This record covers a search among 13 crystals of space group P3m1 that contain selenium for a band gap of 4.7 eV within 0.1 eV. The band gap of each candidate was calculated individually, using GLLB-SC in GPAW. The crystal structures had been relaxed with r2SCAN beforehand.

The candidates and their known mean atomic mass were as follows.

| candidate | mean atomic mass (u) |
|---|---|
| MgBeSe2 | 48 |
| ZnSe | 72 |
| BeCd2Se3 | 78 |
| Mg2TeSe | 64 |
| Cd2PbSe3 | 111 |
| Cd3TeSe2 | 104 |
| MgCd3Te2Se2 | 97 |
| Mg3Hg3SeS5 | 76 |
| Zn4TeSe2S | 72 |
| Zn8TeSe3S4 | 63 |
| ZnHgSeS | 94 |
| ZnBeCdSe3 | 71 |
| Cd6Te3Se2S | 104 |

The choice was guided by earlier results for crystals of space group P3m1 that contain selenium, among which a higher mean atomic mass mostly went with a smaller band gap.

BeCd2Se3 was calculated first. Its band gap came out at 1.9 eV.

To bring the value up, a lower mean atomic mass was needed. Zn8TeSe3S4, at 63 u, was calculated and returned 0.8 eV.

Against expectation from the mean atomic mass, the result for Zn8TeSe3S4 moved away from the target. The search was continued. With the result too low, the search moved to a lower mean atomic mass: MgBeSe2 (48 u), which gave 4.7 eV.

This crystal matched the requirement, and the search ended after three runs.